### Which of the crystals that contain zinc has the wanted transverse speed of sound?

I searched 16 crystals that contain zinc for one with a transverse speed of sound of 2.6 km/s, allowing 0.1 km/s either way. The transverse speed of sound of each candidate came from a separate vdW-DF-C09 calculation in SIESTA.

What we did know from the start is the mean atomic mass of each crystal:

| candidate | structure | mean atomic mass (u) |
|---|---|---|
| ZnO | zinc blende | 40.69 |
| LaZn | CsCl type | 102.14 |
| ZnO | wurtzite | 40.69 |
| Zn2TeSe | P3m1 | 84.33 |
| Li2ZnSnS4 | I-42m | 40.78 |
| ZnCuO2 | P4/mmm | 40.23 |
| ZnO | rock salt | 40.69 |
| Zn3CuO4 | Pm-3m | 40.46 |
| ZnCu3O4 | Pm-3m | 40.00 |
| ScZnGe | P-62m | 60.99 |
| ZnNiBi2 | P-3m1 | 135.51 |
| LiZnP | half-Heusler | 34.43 |
| LiZnN | half-Heusler | 28.78 |
| Ca4ZnCdN4 | Cmmm | 39.41 |
| Zn2AsI | R3m | 83.15 |
| KNaZn2F6 | Fm-3m | 30.68 |

Earlier results for crystals that contain zinc show that those with a higher mean atomic mass mostly have a lower transverse speed of sound. That gives a sensible way to choose which candidate to try.

Starting with ZnO (rock salt), the calculated transverse speed of sound is 2.9 km/s. That is too high, so the next candidate should have a higher mean atomic mass: ScZnGe, with a mean atomic mass of 60.99 u. It gives 2.6 km/s. This crystal is the answer, since its result is within the tolerance of the target.